Finding the share of Cd replaced by Hg that gives Cd4Te3Se (Cm) a wanted volume per atom

At which share of Cd replaced by Hg does the volume per atom of Cd4Te3Se (Cm) reach 34.987 Å³, within 0.040 Å³? We answer this with PBE calculations in VASP 6.6.1. The choice is limited to 0, 25, 50, 75 and 100 %, the only settings at which runs can be made.

We start at 25 % and get 34.799 Å³.
We are too low, and a single run says nothing about the direction. So we also run at 50 %, which gives 35.006 Å³.
The result is within the tolerance, so no more runs are needed. The search took two runs.